### Searching crystals that contain indium for a wanted minimum direct gap

Which of 10 crystals that contain indium has a minimum direct gap of 1.432 eV, within 0.030 eV? We calculate the minimum direct gap for one candidate at a time. Each run uses r2SCAN+D3(BJ) in VASP 6.6.1. The structures used here come from an earlier relaxation with PBE+D3(BJ).

For all candidates, the mean atomic mass is known in advance. It is listed below.

| candidate | mean atomic mass (u) |
|---|---|
| Al2Ga5InSe8 (P3m1) | 72 |
| GaInSe2 (P-3m1) | 86 |
| InSbPN (P3m1) | 70 |
| AlGaIn2Te2Se2 (Pm) | 92 |
| In2S3 (P-3m1) | 65 |
| In2PBr (R3m) | 85 |
| Al2InB3N6 (Amm2) | 24 |
| In4TeSeS2 (P3m1) | 91 |
| InTe (R3m) | 121 |
| GaInS2 (P-6m2) | 62 |

For crystals that contain indium, earlier results link two properties. A higher mean atomic mass mostly comes with a smaller minimum direct gap. We pick candidates with this in mind.

1. First comes InSbPN. The calculated minimum direct gap is 0.618 eV.
2. The result is below the target. The next candidate should have a lower mean atomic mass. We take GaInS2, whose mean atomic mass is 62 u. It gives 1.465 eV.
3. Draw a straight line through the last two points. It meets the target at a mean atomic mass of about 62 u. We take In2S3, with 65 u, which gives 1.415 eV.

The value agrees with 1.432 eV within the tolerance. So this crystal is the one we wanted.